## Finding the pressure that gives HgPSe2 (R-3m) a chosen lattice parameter a

At which pressure does the lattice parameter a of HgPSe2 (R-3m) reach 3.853 Å, to within 0.001 Å? Calculations with PBE in GPAW 26.7.0 answer this. Runs are possible only at 0, 0.5, 1 and 1.5 GPa.

A first run is made at 0 GPa. It gives 3.878 Å.

The value so far is too high. Since pressure usually shortens the lattice parameters, the next setting is 1 GPa, on the side this points to. It gives 3.861 Å.

A straight line through the two latest points meets the target at roughly 1.47 GPa. Next is 1.5 GPa, the nearest available, giving 3.853 Å.

The result is within the tolerance. The search is complete after three runs.